The minimum direct gap of crystals that contain phosphorus and the search for a target value

Here 14 crystals that contain phosphorus are screened for a minimum direct gap of 2.16 eV, within 0.08 eV. The minimum direct gap of each candidate is computed separately with r2SCAN in VASP 6.6.1. The crystal structures had been relaxed with PBEsol before these calculations. The following table lists the mean atomic mass, which is known for every candidate.

| candidate | mean atomic mass (u) |
|---|---|
| Ga3As2P (I-4m2) | 65 |
| GaInAsP (Pm) | 73 |
| RbAlPBr (Cc) | 56 |
| Al2AsP (R3m) | 40 |
| Al2InP3 (Imm2) | 44 |
| B3Sb2P (I-4m2) | 51 |
| In2PBr (Pmn2_1) | 85 |
| Al2BP3 (I-4m2) | 26 |
| AlGa3P4 (R3m) | 45 |
| Ga2InSbP2 (I-4m2) | 73 |
| Ga2In2As3P (Pm) | 78 |
| Ga4SbAs2P (Pmm2) | 73 |
| AlGa2AsP2 (I-4m2) | 51 |
| LiHgPO4 (Pnma) | 43 |

Earlier results for crystals that contain phosphorus show that those with a higher mean atomic mass mostly have a smaller minimum direct gap. This guides the choice of candidates.

1. The first calculation is for In2PBr. It yields a minimum direct gap of 1.52 eV.
2. A result that is too low calls for a lower mean atomic mass. The candidate GaInAsP has 73 u. It yields 0.75 eV.
3. With GaInAsP, the search moved away from the target despite the rule of thumb. The mean atomic mass is only part of the picture. Being below the target, this calls for a candidate with a lower mean atomic mass. Al2AsP, at 40 u, gives 2.61 eV.
4. The result is above the target. The next candidate, AlGa2AsP2, has a higher mean atomic mass of 51 u and gives 1.81 eV.
5. A straight line through the last two points indicates a mean atomic mass of about 46 u, and AlGa3P4, whose mean atomic mass of 45 u is the nearest among the rest, returns 2.19 eV.

The target was 2.16 eV, and this result lies within the tolerance. This crystal is therefore the one that was sought.